### Dependence of the mean nearest-neighbour distance of MgAu (CsCl type) on share of Au replaced by Ag

The aim is to find the share of Au replaced by Ag at which MgAu (CsCl type) has a mean nearest-neighbour distance of 2.8405 Å within 0.0010 Å, using PBE+D4 calculations in CP2K. Runs are available only at 0, 25, 50, 75 and 100 %.

A first calculation at 75 % yields 2.8596 Å. The value exceeds the target. With a single point the direction is unknown, so the next run is at 50 %, giving 2.8513 Å. The last two results, joined by a straight line, point to about 17 %. We run the nearest available setting, 25 %, and obtain 2.8435 Å. The change was in the right direction but too small. Going further, to 0 %, gives 2.8385 Å. Neither 0 % nor 25 % gives a result within the tolerance, although the target of 2.8405 Å falls between them. These are neighbouring settings, so no other choice remains. The closest result is 2.8385 Å, for 0 %, and a straight line between the two points reaches the target at about 10 %.